Effective electron mass across crystals of space group C2/m that contain oxygen and the search for a target value

Among 9 crystals of space group C2/m that contain oxygen, I looked for one with an effective electron mass of 1.0 mₑ to within 0.1 mₑ. The calculations were done with optB88-vdW in VASP, one candidate at a time. The structures used here come from an earlier relaxation with PBEsol, not with the method used for these values. From earlier calculations, the minimum direct gap of each candidate is already known. Here they are:

| candidate | minimum direct gap (eV) |
|---|---|
| Hf3SiO8 | 2.8 |
| Sr2ZrHfO6 | 4.0 |
| ScGaO3 | 4.1 |
| Al2O3 | 5.0 |
| Lu2Sn2O7 | 2.7 |
| Lu2Pb2O7 | 1.2 |
| SiSn3O8 | 1.5 |
| LuAl2GaO6 | 3.8 |
| SiGe3O8 | 2.2 |

The choice was guided by earlier results for crystals of space group C2/m that contain oxygen, where those with a larger minimum direct gap mostly had a larger effective electron mass. I started with ScGaO3, which gave 1.2 mₑ. The result lies above the target. The next candidate was LuAl2GaO6, with a smaller minimum direct gap of 3.8 eV, and it gave 0.4 mₑ. Drawing a straight line through the last two results, the target should lie near a minimum direct gap of 4.0 eV. The closest remaining candidate is Sr2ZrHfO6 (4.0 eV), which gave 0.6 mₑ. The short version is that the search found nothing. Its guiding rule and the values we have so far point to a minimum direct gap between 4.0 eV and 4.1 eV for the crystal we are after. Among the candidates still untried, none has a value in that interval. Of everything we computed, ScGaO3 was nearest, at 1.2 mₑ.